There are 10 crystals that contain gallium. We need one with a formation energy of -0.4291 eV/atom within 0.0200 eV/atom. Each candidate is run separately with PBE+D4 in CP2K.

Earlier runs already give the mean nearest-neighbour distance for all candidates. See the table.

| candidate | structure | mean nearest-neighbour distance (Å) |
|---|---|---|
| GaInSbAs | Pm | 2.5842 |
| AlGa2As2P | I-4m2 | 2.4122 |
| GaSb | zinc blende | 2.6568 |
| GaInSe2 | P6_3mc | 2.5757 |
| GaInSbN | Pm | 2.1784 |
| Ga2SiO5 | Pnma | 1.7178 |
| GaInSbP | Pm | 2.5193 |
| Ga2SeS | P-6m2 | 2.4038 |
| AlGaIn3Sb5 | Cm | 2.7190 |
| GaInSbAs | Pmm2 | 2.5959 |

For crystals that contain gallium, earlier results show a trend: those with a larger mean nearest-neighbour distance mostly have a higher formation energy. The search uses this. We start with AlGaIn3Sb5. Result: -0.0653 eV/atom. The result is above target. We move to a smaller mean nearest-neighbour distance and pick GaInSe2 (2.5757 Å). Result: -0.4957 eV/atom. By a straight line through the last two results, the target lies near 2.5979 Å in mean nearest-neighbour distance. GaInSbAs (Pmm2) is closest at 2.5959 Å. It gives -0.1197 eV/atom. Above target. Next candidate: GaInSbAs (Pm), whose mean nearest-neighbour distance is smaller at 2.5842 Å. Result: -0.1255 eV/atom. The search ends here without a match. The expected mean nearest-neighbour distance lies between 2.5757 Å and 2.5842 Å. This follows from the data collected and the rule used to pick candidates. The untried candidates all lie outside this range. GaInSe2 came closest, with -0.4957 eV/atom.